The question addressed is which of 16 crystals of the CsCl type has a longitudinal speed of sound of 7.4 km/s, within 0.2 km/s. The longitudinal speed of sound is calculated one candidate at a time with PBEsol in SIESTA. Earlier calculations provide the volume per atom of every candidate, as shown below.

| candidate | volume per atom (Å³) |
|---|---|
| KBr | 30.30 |
| VRu | 13.22 |
| VMo | 14.10 |
| ScRu | 15.93 |
| AlCo | 11.33 |
| VMn | 11.47 |
| VCr | 11.99 |
| GaRu | 13.52 |
| CoGe | 12.05 |
| AlRu | 13.26 |
| LaZn | 25.05 |
| MgAg | 17.83 |
| LiMg | 19.84 |
| MgAu | 17.38 |
| NbMo | 16.40 |
| ZrRu | 16.94 |

The selection is guided by a trend seen in earlier results for crystals of the CsCl type: where the volume per atom is larger, the longitudinal speed of sound is mostly lower.

A first calculation was made for AlRu, giving 6.8 km/s.

The value is too low. The search moves to a smaller volume per atom. For AlCo, with 11.33 Å³, the result is 7.4 km/s.

A value of 7.4 km/s, obtained for AlCo, meets the target of 7.4 km/s, so no further candidates were calculated after two runs.